Among 11 crystals with the rock-salt structure, we look for a density of 6.92 g/cm³, within 0.10 g/cm³. Calculations with TPSS in VASP handle one candidate at a time.

Before any calculation, the mean atomic mass of every candidate is at hand:

| candidate | mean atomic mass (u) |
|---|---|
| ZnO | 40.69 |
| ZrSe | 85.10 |
| YS | 60.48 |
| BaO | 76.66 |
| YAs | 81.91 |
| ZrC | 51.62 |
| MgO | 20.15 |
| LiH | 3.97 |
| VN | 32.47 |
| SrO | 51.81 |
| CaO | 28.04 |

Past calculations on crystals with the rock-salt structure point to a trend. A higher mean atomic mass mostly comes with a higher density. This guides the choice of candidates. The first calculation is for YAs. It yields 5.52 g/cm³. The result is too low. The next pick is ZrSe, with a higher mean atomic mass of 85.10 u. It returns 6.88 g/cm³. The result for ZrSe is 6.88 g/cm³, which meets the target of 6.92 g/cm³. The search needed two runs.